Goal: the biaxial strain in the (0001) plane at which Ta3Nb3Pb2 (R32) has a density of states near the Fermi level of 1.281 states/eV per atom, within 0.020 states/eV per atom. Calculations with PBEsol in SIESTA. Before these runs, each structure was relaxed with PBE. Choice of setting is restricted to -1.2, 0, +1.2 and +2.4 %.

At 0 % the result is 1.141 states/eV per atom. Below target, direction unknown. Second run at +1.2 %: 1.034 states/eV per atom. By a linear estimate the target lies at about -1.6 %. Next run at -1.2 %, the nearest setting: 1.277 states/eV per atom. That meets the target of 1.281 states/eV per atom within tolerance after three runs. Search complete.

Each run made so far appears below, in the order it was made.

| strain (%) | DOS within 0.2 eV of the Fermi level (states/eV per atom) |
|---|---|
| 0 | 1.141 |
| 1.2 | 1.034 |
| -1.2 | 1.277 |